We determine the pressure for which the mean nearest-neighbour distance of CoPtO2 (R-3m) equals 1.917 Å within 0.001 Å, and we do so by running rev-vdW-DF2+U calculations in VASP. Our runs are limited to the settings 0, 1.5, 3 and 4.5 GPa.

At 0 GPa, our first run yields 1.927 Å. The current value is too high, and pressure usually brings the atoms closer together. The next setting is therefore 1.5 GPa. It returns 1.924 Å. We fit a straight line to the last two runs and find the target at roughly 5.0 GPa. Running at 4.5 GPa, the nearest available setting, gives 1.917 Å. Since the value is within the tolerance, the search ends.